Search among crystals that contain magnesium for a target effective hole mass

The search covers 12 crystals that contain magnesium. Effective hole mass is calculated successively with GLLB-SC in GPAW until a value within 0.02 mₑ of 0.52 mₑ is found. Structure relaxation was carried out with PBEsol prior to the calculations reported here. Values of the minimum direct gap, known from earlier calculations, are:

| candidate | structure | minimum direct gap (eV) |
|---|---|---|
| MgPbS2 | Pmmn | 2.549 |
| MgZn2O3 | I-4m2 | 3.470 |
| MgZn5Te6 | P3m1 | 2.163 |
| MgZnTeSe | R3m | 2.868 |
| MgPbSe2 | R-3m | 1.811 |
| MgPbSeS | R3m | 2.101 |
| MgHgSnSe2S2 | C2 | 2.522 |
| MgCdSeS | R3m | 3.226 |
| BaMg2Bi2 | P-3m1 | 1.565 |
| MgZn3O4 | P3m1 | 2.998 |
| MgSiAs2 | I-42d | 2.163 |
| MgGa2GeN4 | I-4 | 3.454 |

Earlier results for crystals that contain magnesium show that those with a larger minimum direct gap mostly have a larger effective hole mass. This guides the choice of candidates.

1. The first candidate is MgPbSe2. Its effective hole mass is 0.31 mₑ.
2. Too low. Next candidate with a larger minimum direct gap: MgHgSnSe2S2 (2.522 eV), result 0.53 mₑ.

The result matches 0.52 mₑ, so this crystal is the one sought. The search ends after two runs.